Among 15 crystals of space group P3m1 that contain nitrogen, one is to be found whose density equals 3.967 g/cm³ within a tolerance of 0.100 g/cm³. The candidates are calculated one after another, with PET-OMat-S in UPET 0.3.1.

Values of mean atomic mass, already available for all candidates, are listed here.

| candidate | mean atomic mass (u) |
|---|---|
| InB3P2N2 | 30 |
| CdGeN2 | 53 |
| ScAl2GaN4 | 28 |
| ZrNb4AlN6 | 48 |
| ScAl2Ga3N6 | 33 |
| AlInB2N4 | 27 |
| AlB3P2N2 | 19 |
| TiAlN2 | 26 |
| Y2Sc3AlN6 | 35 |
| GaIn3AsN3 | 66 |
| AlInBN3 | 32 |
| AlGaB2N4 | 22 |
| B2SbN | 39 |
| GaB3P2N2 | 24 |
| MgSnN2 | 43 |

For crystals of space group P3m1 that contain nitrogen, earlier results indicate that the density is mostly higher where the mean atomic mass is higher. This trend is used in choosing the next candidate. A first calculation is made for ZrNb4AlN6, giving 7.337 g/cm³. Since the result exceeds the target, the next candidate should have a lower mean atomic mass. AlB3P2N2 is chosen (19 u), and 3.076 g/cm³ is obtained. This is too low, so a crystal with a higher mean atomic mass is taken next: ScAl2GaN4, whose mean atomic mass is 28 u. It gives 3.922 g/cm³. This crystal is therefore the one sought, and the search is ended.